Of 11 crystals of space group Pm, the aim was to identify one with a formation energy of -1.18 eV/atom, to within 0.10 eV/atom. The formation energy was obtained with PBEsol in VASP, candidate by candidate.

The mean atomic mass of each candidate was already known and is listed in the following table.

```
candidate	mean atomic mass (u)
Al2Ga2In2Sb5As	92
ZrZnAl2N4	33
Al3GaInAs2P3	51
BaPbC2S2N2Cl2	53
Hg6Sn2TeSe7	133
Si7Ge3SnC5	37
MgSc2Al2CdO8	29
Al3CoNi3Pt	64
AlInAg2Se4	84
HfTiMo2N2	74
ZrSi3O8	25
```

In selecting candidates, I relied on the trend found earlier for crystals of space group Pm: those with a higher mean atomic mass mostly showed a higher formation energy. First, MgSc2Al2CdO8 was calculated, with a result of -2.92 eV/atom. The result was too low. A candidate with a higher mean atomic mass was therefore chosen, HfTiMo2N2 at 74 u, and it gave -1.03 eV/atom. A linear estimate from the last two results put the target near a mean atomic mass of 70 u. The closest remaining candidate was Al3CoNi3Pt (64 u), which gave -0.56 eV/atom. The calculation for Al3CoNi3Pt did not follow the rule of thumb and led away from the target, so the mean atomic mass was not the only factor. Further candidates were then tried. To bring the value down, the search moved to a lower mean atomic mass: Al3GaInAs2P3, with 51 u, gave -0.40 eV/atom. Against the rule of thumb, the result for Al3GaInAs2P3 lay further from the target than before. The mean atomic mass therefore did not account for everything, and the search proceeded. To bring the value down, the search moved to a lower mean atomic mass: ZrZnAl2N4, with 33 u, gave -1.16 eV/atom. With this result the crystal being looked for had been found, after five runs.